### Adjustment of pressure to set the lattice parameter c of Al5In2BN8 (P3m1)

This section finds, by PBE calculations in VASP 6.6.1, the pressure at which the lattice parameter c of Al5In2BN8 (P3m1) comes within 0.007 Å of 20.617 Å. Calculations are available only at 0, 1.5, 3 and 4.5 GPa.

At 0 GPa, the calculation yields 20.750 Å. The result is too high. The next setting, 1.5 GPa, was taken on the side indicated by the fact that pressure usually shortens the lattice parameters. It gave 20.704 Å. By a linear estimate from the two latest runs, the target lies at about 4.3 GPa. The run is made at 4.5 GPa, the nearest possible setting, and gives 20.617 Å. This is within the tolerance of the target, and the search ends.